# Tuning the formation energy of MgZnSi2N4 (P2_1) by changing the share of N replaced by P

Suppose we need the formation energy of MgZnSi2N4 (P2_1) to be −0.463 eV/atom, to within 0.010 eV/atom. At which share of N replaced by P does that happen? Calculations with SevenNet-l3i5 in SevenNet 0.13.0 can tell us. Before you choose, check which settings are available. The calculations exist only for 0, 37.5, 62.5, 75 and 100 %.

The first calculation, at 0 %, gives −1.022 eV/atom. At this point the search has one direction open: the first run used an end setting and its value was too low. So 62.5 % is next, and it gives −0.498 eV/atom. Right direction, not far enough. So the next setting is 100 %, and the result is −0.376 eV/atom. From the last two runs, a linear estimate puts the target at roughly 73 %. We take 75 %, the nearest available setting, and obtain −0.432 eV/atom. Here no available setting hits the target. Between 62.5 % and 75 %, two neighbours, the results fall on either side of −0.463 eV/atom, and both miss the tolerance. The nearest result comes from 75 %: −0.432 eV/atom. A straight-line estimate puts the target at about 69 %.